The task is to pick out, among 15 tin-doped crystals, one with a substitution energy of 4.4 eV, within 0.2 eV. Each candidate is calculated in turn with PET-OMAD-S in UPET. For every candidate, the change in volume per atom is known from previous calculations, as the following table shows.

| candidate | crystal structure | defect | change in volume (%) |
|---|---|---|---|
| BiSb3 | R3m | Sn-doped, cell of 28 atoms | -0.204 |
| NaAlSi | P4/nmm | Sn-doped, cell of 24 atoms | 3.010 |
| TiAl10Mo | R-3 | Sn-doped, cell of 48 atoms | 1.095 |
| MgZnO2 | P3m1 | Sn-doped, cell of 36 atoms | 2.967 |
| InAlSb2 | R3m | Sn-doped, cell of 28 atoms | 0.096 |
| Sb | R-3m | Sn-doped, +1.5% biaxial strain in the (0001) plane, cell of 32 atoms | -0.123 |
| Co3NiSi8 | Pm-3m | Sn-doped, cell of 24 atoms | 3.304 |
| MoC | NiAs type | Sn-doped, cell of 36 atoms | 1.527 |
| Mo | bcc | Sn-doped, cell of 32 atoms | 0.822 |
| Nb2AlC | P6_3/mmc | Sn-doped, cell of 32 atoms | 1.052 |
| SiGe | R-3m | Sn-doped, cell of 32 atoms | 1.509 |
| Ga6P5N | Cm | Sn-doped, cell of 36 atoms | 1.489 |
| Ti2GaC | P6_3/mmc | Sn-doped, cell of 32 atoms | 1.105 |
| SiB3 | Imma | Sn-doped, cell of 32 atoms | 2.532 |
| TiS | NiAs type | Sn-doped, cell of 36 atoms | 3.317 |

For tin-doped crystals, previous calculations show that those with a larger change in volume per atom usually also have a higher substitution energy, and the search makes use of this trend.

1. First in line is Sn-doped Sb, with a calculated substitution energy of 0.0 eV.
2. The result falls short, which calls for a crystal with a larger change in volume per atom. The choice falls on Sn-doped TiS, at 3.317 %, and the calculation gives 4.5 eV.

The result sits close enough to the target to settle the matter, and the search ends with this crystal after two runs.